### A search for a set mean nearest-neighbour distance across crystals of space group I-4

Goal: pick, from 10 crystals of space group I-4, a crystal with a mean nearest-neighbour distance of 1.93 Å within 0.02 Å. The mean nearest-neighbour distance comes from PET-OMat-S runs in UPET 0.3.1, one candidate at a time.

The mean atomic mass is known beforehand for each candidate:

```
candidate   mean atomic mass (u)
Fe3P                       49.63
Cu2ZnSnS4                  54.93
LiCdAsO4                   36.90
Ga2CdS4                    54.30
GeSnSe4                    84.54
Cd2GePbAs4                100.54
Y2AlGaN4                   41.32
LiIn2AgS4                  59.09
Ga4InAs5                   76.83
AlGaAg2S4                  55.09
```

Among crystals of space group I-4, those with a higher mean atomic mass mostly have a larger mean nearest-neighbour distance, according to earlier results. We use this to choose the next candidate. First, Cd2GePbAs4 yields 2.57 Å. Above target. Next comes Fe3P, with a lower mean atomic mass (49.63 u), and the result is 2.26 Å. The result exceeds the target. We move to a lower mean atomic mass and take LiCdAsO4 (36.90 u), which yields 1.84 Å. The straight line through the two latest results hits the target near a mean atomic mass of 39.63 u. Y2AlGaN4, at 41.32 u, is the nearest remaining choice and returns 2.03 Å. The search ends without a match. The results so far and the search rule put the wanted crystal at a mean atomic mass between 36.90 u and 41.32 u, but no untried candidate falls in that range. The closest result belongs to LiCdAsO4, at 1.84 Å.